Which of 13 crystals of space group C2/m has a volume per atom of 23.80 Å³, within 0.30 Å³? To find out, we run r2SCAN+D3(BJ) calculations in VASP 6.6.1, one candidate per run.

What we have to start with is the mean atomic mass of each one:

| candidate | mean atomic mass (u) |
|---|---|
| InCuCl4 | 53.36 |
| Pt3SnS8 | 80.04 |
| InSb2S4Cl | 65.25 |
| HfPtS4 | 83.64 |
| Zr2PtSnS8 | 62.73 |
| Pt3SnTe8 | 143.73 |
| TeI | 127.25 |
| Sn2SeS3 | 68.76 |
| Pt3SnSe8 | 111.31 |
| ScB3N4 | 16.68 |
| HfTeSe | 128.35 |
| Mg3Bi2S2Cl8 | 55.91 |
| Sb2S2O | 64.73 |

Earlier results for crystals of space group C2/m show that those with a higher mean atomic mass mostly have a larger volume per atom, so we use that to choose.

1. Our first calculation is for InCuCl4, which comes to 22.66 Å³.
2. The result lies below the target. The next candidate therefore has a higher mean atomic mass, namely Zr2PtSnS8 at 62.73 u, and gives 21.87 Å³.
3. Here the rule of thumb fails, since Zr2PtSnS8 ends up further from the target, so something besides the mean atomic mass plays a part. To raise the result, we choose Sn2SeS3, whose mean atomic mass of 68.76 u is higher. The calculation gives 23.80 Å³.

This is the crystal that meets 23.80 Å³, and we stop.